The task is to find the biaxial strain in the (10-10) plane at which BN (wurtzite) has a mean nearest-neighbour distance of 1.554 Å, to within 0.001 Å. The calculations use GFN1-xTB in tblite. The calculations can be set up for the following settings and no others: -1, 0, +1 and +2 %.

The first run, at +2 %, gives 1.568 Å.

So far the result is too high. We know that stretching a crystal usually moves its atoms apart. This points to 0 % as the next setting, which gives 1.564 Å.

Still on the same side of the target, we go on to -1 %. This gives 1.554 Å.

The deviation from the target of 1.554 Å is within the tolerance, so no further runs are needed.